### Locating a desired Young's modulus among crystals of four elements

Calculations with MACE-MPA-0 in MACE, performed for one candidate at a time, were used to find which of 15 crystals of four elements has a Young's modulus of 147.1 GPa, within 8.0 GPa.

Values of the volume per atom from earlier calculations are available for all candidates and are collected in the table below.

```
candidate,volume per atom (Å³)
Cs2SiAsP (Ima2),34.35
CsRbICl (P4mm),49.48
ZrSi3Ge2N8 (Pm),12.26
AlIn6BN8 (P-42m),13.50
Al6Sb2As3P (P3m1),19.61
La2Tl2Sb2O (Imm2),29.00
CrCoCuPb (F-43m),15.27
Li16Nb2P8O (R-3),16.05
NbSn3Se2S6 (Cm),24.53
BaLiPdH3 (P6_3/mmc),14.77
ZrHfTaO6 (P-3m1),10.89
Sc3AlGa4O12 (P1),11.68
Co3RuSi2Ge2 (Cm),13.23
Ge3SnPb3C (Amm2),27.62
Ti2Ni2SiGe (Pmn2_1),13.70
```

For crystals of four elements, earlier results indicate that the Young's modulus is mostly lower where the volume per atom is larger. This served as a guide in the search.

The first candidate, Cs2SiAsP, gives a Young's modulus of 17.1 GPa. Next, CrCoCuPb was chosen for its smaller volume per atom of 15.27 Å³, since the previous value was too low. It yields 54.9 GPa. Being too low, the value calls for a smaller volume per atom. For Sc3AlGa4O12, with 11.68 Å³, the result is 151.7 GPa. With this result within the tolerance, the crystal meets the target of 147.1 GPa, and no further candidates were examined.